# Finding the pressure that gives ScAlGaInAs4 (Pm) a target minimum direct gap

At what pressure does the minimum direct gap of ScAlGaInAs4 (Pm) come to 0.631 eV, within 0.006 eV? To find out, we ran PBEsol calculations in VASP at several settings. Because runs can only be done at 0, 0.5, 1 and 2 GPa, the question has to be settled at one of these settings.

Starting from 0 GPa, the result is 0.584 eV.

The first run used the setting at the very end of the range, and its result came out too low. That leaves only the settings on one side of it, so the next run used 1 GPa, which gave 0.641 eV.

Because the runs at 0 GPa and 1 GPa lie on either side of the target, we run at 0.5 GPa next and obtain 0.613 eV.

The search ends without a setting that meets the tolerance. The target of 0.631 eV lies between the results for the neighbouring settings 0.5 GPa and 1 GPa, but neither comes close enough. The nearer of the two is 1 GPa, with 0.641 eV, and a straight line between the two results reaches the target at about 0.82 GPa.

The table below lists every run described above, in the order they were carried out.

```
pressure (GPa)  minimum direct gap (eV)
0                                 0.584
1                                 0.641
0.5                               0.613
```